A target mean nearest-neighbour distance among crystals of three elements

Using MACE with MACE-MPA-0+D3(BJ), mean nearest-neighbour distance is calculated candidate by candidate to find which of 13 crystals of three elements reaches 2.27 Å within 0.04 Å. The mean atomic mass of each candidate is already known and listed below.

| candidate | mean atomic mass (u) |
|---|---|
| BaZrO3 (cubic perovskite) | 55.31 |
| Cd4Te3Se (Pm) | 113.93 |
| SiPbN2 (P3m1) | 65.82 |
| Mo2SeS3 (P3m1) | 61.18 |
| Ge2CO6 (C222) | 28.14 |
| Ga5InAs6 (P3m1) | 76.08 |
| Al5Ga2As7 (C2) | 57.06 |
| K5SeCl3 (P-62m) | 42.31 |
| TiSiO4 (P2) | 23.32 |
| Li2NiH4 (I4/mmm) | 10.94 |
| MnGa2O4 (spinel) | 36.91 |
| ZnBe3O4 (Amm2) | 19.55 |
| Ca2In2O5 (Ima2) | 43.31 |

Guided by earlier results for crystals of three elements, in which a higher mean atomic mass mostly accompanies a larger mean nearest-neighbour distance, the search picks candidates accordingly. First in line is Li2NiH4, with a mean nearest-neighbour distance of 1.68 Å. Since the value is too low, Ca2In2O5 is tried next, having a higher mean atomic mass of 43.31 u. It yields 2.13 Å. The linear estimate for mean atomic mass is about 53.38 u. Of the remaining candidates, BaZrO3 (55.31 u) is nearest and returns 2.29 Å. This crystal is the one sought, and the search ends after three runs.